The goal is a volume per atom of 27.10 Å³ for MgAg2SnSe4 (I-42m), within 0.04 Å³. The setting varied is the biaxial strain in the (110) plane. Calculations use r2SCAN in VASP 6.6.1. Calculations are restricted to the settings -1.5, -0.75, 0, +0.75 and +1.5 %.

The first run is at 0 %. It gives 27.37 Å³.

The value so far is too high. Since stretching a crystal usually gives it more volume, the next setting is taken from the side this points to. That setting is -0.75 %. It gives 27.17 Å³.

The last step went in the right direction but not far enough. The next run goes further, to -1.5 %. It gives 26.97 Å³.

No available setting meets the tolerance. The neighbouring settings -1.5 % and -0.75 % give results on either side of 27.10 Å³. Of the two, -0.75 % comes closest, with 27.17 Å³. Linear interpolation places the target near -1.01 %.